# Search among crystals that contain zinc for a specified formation energy

Among 11 crystals that contain zinc, one is sought whose formation energy equals -0.7637 eV/atom to within 0.0800 eV/atom. Calculations with PBEsol in VASP are made for a single candidate at a time.

The candidates and their mean nearest-neighbour distance, as obtained in earlier calculations, are tabulated below.

| candidate | mean nearest-neighbour distance (Å) |
|---|---|
| Mg5ZnAl4N8 (P1) | 1.9509 |
| SrCaZnN2 (Cmcm) | 2.0693 |
| ZnCoRuGe (F-43m) | 2.5218 |
| Zr3HfZn4O12 (R3) | 2.0094 |
| Mg3Zn2Se5 (I4/mmm) | 2.6739 |
| MgZnSiSnO6 (R3) | 1.8720 |
| MgZnGe2Sb4 (I-4) | 2.6616 |
| MgZnO2 (Pmmm) | 2.1072 |
| Zn2GeO3 (P3m1) | 1.9943 |
| Zn2CdO3 (Imm2) | 2.0057 |
| MgZn2CdSe4 (Cm) | 2.4851 |

Previous results show a tendency, within crystals that contain zinc, for a larger mean nearest-neighbour distance to go with a higher formation energy. This informs the order in which candidates are examined.

The first candidate is MgZnSiSnO6, whose formation energy comes out at -2.1795 eV/atom. This is too low, so a crystal with a larger mean nearest-neighbour distance comes next: ZnCoRuGe, whose mean nearest-neighbour distance is 2.5218 Å. It gives -0.1797 eV/atom. This is too high, so a crystal with a smaller mean nearest-neighbour distance comes next: MgZn2CdSe4, whose mean nearest-neighbour distance is 2.4851 Å. It gives -0.7587 eV/atom. With this the search is complete after three runs: this is the crystal required.